# Solution: the biaxial strain in the (001) plane needed for a given volume per atom of AgHgAsS3 (Cc)

The task is to find the biaxial strain in the (001) plane at which AgHgAsS3 (Cc) has a volume per atom of 20.8 Å³, to within 0.1 Å³. The volume per atom is calculated with PBEsol in VASP 6.6.1. We are restricted to runs at -4.5, -3, -1.5 and 0 %.

A first run is made at 0 %, and it gives 21.5 Å³. The value so far is too high. Since stretching a crystal usually gives it more volume, the next setting to try is −3 %, which gives 21.0 Å³. From a straight line through the two latest points, the target should be near −4.2 %. At −4.5 %, the nearest possible setting, we get 20.7 Å³. No more runs are needed, since this result is within the tolerance of the target.